Among 12 crystals that contain thallium, we look for one whose mean nearest-neighbour distance comes to 2.3549 Å, allowing 0.0300 Å. The mean nearest-neighbour distance is obtained with vdW-DF-cx in SIESTA 5.4.2, candidate by candidate. Already available for all candidates is the mean atomic mass, listed in the following table.

| candidate | structure | mean atomic mass (u) |
|---|---|---|
| LiTlGe | half-Heusler | 94.65 |
| KAl2TlCl8 | Cmmm | 48.42 |
| NaGa2TlTe4 | I422 | 109.65 |
| TlBiSe2 | R-3m | 142.83 |
| TlMo6S8 | R-3 | 69.10 |
| LaMgTlMoO6 | F-43m | 55.95 |
| TlAg2Se2 | I4/mmm | 115.61 |
| TlCuF4 | R-3m | 57.32 |
| TlNiSb2 | P-4m2 | 126.65 |
| TlPt5Pb | P4/mmm | 198.14 |
| KAl2TlF8 | Cmmm | 37.45 |
| LiTlSO | P4/nmm | 64.84 |

Previous results for crystals that contain thallium indicate that a higher mean atomic mass mostly comes with a larger mean nearest-neighbour distance. Candidates are chosen with this in mind.

1. For TlPt5Pb, the first candidate, the calculation gives 2.8189 Å.
2. Since the value exceeds the target, the search moves to TlNiSb2, whose mean atomic mass of 126.65 u is lower. Its result is 2.5866 Å.
3. The linear estimate from the last two results is a mean atomic mass of about 55.34 u. Closest to this among those left is LaMgTlMoO6 at 55.95 u, giving 2.1141 Å.
4. Fitting a straight line to the last two results gives about 91.98 u as the mean atomic mass for the target. With 94.65 u, LiTlGe is the nearest candidate left, and it comes out at 2.8182 Å.
5. Drawing a straight line through the last two points, one expects the target at a mean atomic mass of roughly 69.19 u. The nearest remaining crystal is TlMo6S8, with 69.10 u, which yields 2.4435 Å.
6. According to a straight line through the two most recent results, the target corresponds to a mean atomic mass of about 63.06 u. Of the crystals not yet calculated, LiTlSO, with 64.84 u, lies nearest, and it gives 2.3741 Å.

Since this falls within the tolerance, the search is complete and this crystal is the answer.